# Looking for the right minimum direct gap among crystals of space group Cm

Among 12 crystals of space group Cm, the aim is one with a minimum direct gap of 4.168 eV, give or take 0.100 eV. The minimum direct gap is calculated with HSEsol in the unnamed plane-wave code for one candidate after another. The atoms sit where a prior relaxation with PBEsol placed them. Already on hand for all candidates is the mean atomic mass, given below.

| candidate | mean atomic mass (u) |
|---|---|
| ZrTi2Pb3O9 | 63.50 |
| Al2InSb2As | 81.20 |
| Sc2GaIn2N5 | 45.93 |
| ScAl3Ga2N6 | 29.12 |
| ZrSn2Pb3O9 | 72.95 |
| Sc3Al2InN6 | 32.31 |
| AlIn4Sb2P3 | 82.27 |
| Sc2AlIn2N5 | 41.66 |
| NaLi2Sc3N3Cl3 | 26.68 |
| ZrHf2Pb3O9 | 80.92 |
| ScGa2B3N6 | 25.07 |
| ScGa2BN4 | 31.41 |

Previous results offer a hint for crystals of space group Cm: where the mean atomic mass is higher, the minimum direct gap is mostly smaller. A calculation for ZrHf2Pb3O9 opens the search and yields 4.040 eV. Below the target, then. Next in line is ZrSn2Pb3O9, chosen for its lower mean atomic mass of 72.95 u, and it gives 4.133 eV. This crystal fits, and the search ends here.